Screening crystals of space group P4/mmm that contain rhodium for a target Grüneisen parameter

Among 12 crystals of space group P4/mmm that contain rhodium, a crystal with a Grüneisen parameter of 2.00, within 0.02, was sought. Candidates were calculated one after another using PBEsol in VASP.

The following values of bulk modulus, one per candidate, came from earlier calculations.

```
candidate,bulk modulus (GPa)
TaRh,262.3
Al2NiRh,190.8
NbAlRh2,231.6
Mg2AuRh,115.6
NbCo2Rh,267.8
RhIr,345.6
CuRh,220.3
PtRh,294.1
VRh,258.9
TaRh2Ir,315.2
ZnAlRh2,208.8
NbRh,245.2
```

Earlier results for crystals of space group P4/mmm that contain rhodium showed that those with a higher bulk modulus mostly had a larger Grüneisen parameter. This guided the choice of candidates.

The search began with TaRh, whose Grüneisen parameter came out as 2.30.

The value was too high. The search moved to a lower bulk modulus with Mg2AuRh (115.6 GPa), which gave 1.90.

To bring the value up toward the target, ZnAlRh2 was taken next for its higher bulk modulus of 208.8 GPa. The result was 1.97.

The last two results, joined by a straight line, suggested a bulk modulus of about 248.7 GPa. The next run was therefore for NbRh, at 245.2 GPa, and gave 2.25.

A straight line through the last two results put the target at a bulk modulus of about 212.7 GPa. Of the remaining candidates, CuRh came nearest, with 220.3 GPa, and it gave 2.17.

The search ended without a match. Based on the results so far and the rule that guided the search, the wanted crystal was expected to have a bulk modulus between 208.8 GPa and 220.3 GPa, but none of the untried candidates fell in that range. The closest result was that of ZnAlRh2, at 1.97.